Which of 11 crystals of four elements has a Debye temperature of 251 K, within 10 K? The Debye temperature is calculated with SevenNet-l3i5 in SevenNet 0.13.0, one candidate at a time. The table below lists the mean nearest-neighbour distance for each candidate, taken from earlier calculations.

```
candidate,structure,mean nearest-neighbour distance (Å)
ZnAl6SnN8,Pm,1.9131
Ba2RuSnO6,Fm-3m,2.2230
PdPtSiGe,Pm,2.4966
GaInBiAs,P3m1,2.7070
BaZr2PbO6,P4/mmm,2.2863
Al3NiPtRh,P4mm,2.5611
YSc2In2N5,Cmcm,2.2963
YGaCu2O4,Imm2,1.9129
CoNiIrSi6,I4mm,2.3441
MgTiInC,P-6m2,2.4083
Hf2TiNbO8,Cm,2.0288
```

Since earlier results for crystals of four elements show the Debye temperature mostly falling as the mean nearest-neighbour distance rises, we choose candidates with this in mind.

We start with YGaCu2O4. The calculation gives 388 K. This is too high, so we turn to a crystal with a larger mean nearest-neighbour distance: Ba2RuSnO6, with 2.2230 Å. It gives 436 K. Contrary to the rule of thumb, Ba2RuSnO6 takes us further from the target. Other factors besides the mean nearest-neighbour distance must play a role, and we carry on. Since the value is too high, we look for a larger mean nearest-neighbour distance. Al3NiPtRh, at 2.5611 Å, gives 258 K. This is the crystal we were looking for, so the search ends after three runs.